For a set of 13 films with (0001) faces that contain oxygen, the task is to find one with an electron affinity of 2.26 eV, within 0.20 eV. Candidates are calculated one by one with PBEsol in the unnamed code. The table below lists the band gap of every candidate, taken from earlier calculations.

| candidate | crystal structure | film | band gap (eV) |
|---|---|---|---|
| Gd2SeO2(0001) | – | 12 Å, Se at the surface | 0.73 |
| SiO2(0001) | P3_221 | 9.1 Å | 3.71 |
| Y2O3(0001) | P-3m1 | 11.6 Å | 4.20 |
| TiZnO3(0001) | R-3 | 9.2 Å | 3.18 |
| Si7Se2O12(0001) | – | 13 Å, Se at the surface | 2.42 |
| Sc2O3(0001) | P-3m1 | 22.2 Å | 3.60 |
| TiNiO3(0001) | R-3 | 9.0 Å | 0.54 |
| GaInO3(0001) | R-3 | 9.4 Å | 1.90 |
| MgNiO3(0001) | R-3 | 13.5 Å | 0.68 |
| Si7S2O12(0001) | – | 13 Å, S at the surface | 2.93 |
| MgTiO3(0001) | R-3 | 18.5 Å | 3.60 |
| In2O3(0001) | R-3c | 4.8 Å | 1.24 |
| LiNbO3(0001) | R-3 | 4.7 Å | 4.09 |

For films with (0001) faces that contain oxygen, earlier results show that a larger band gap mostly goes with a smaller electron affinity, and the choice of candidates followed this trend.

For the first candidate, LiNbO3(0001), the result is 2.55 eV. The value lies above the target. The next candidate, Y2O3(0001), has a larger band gap of 4.20 eV and gives 2.19 eV. The result matches the target of 2.26 eV within the tolerance, so this crystal is the one sought.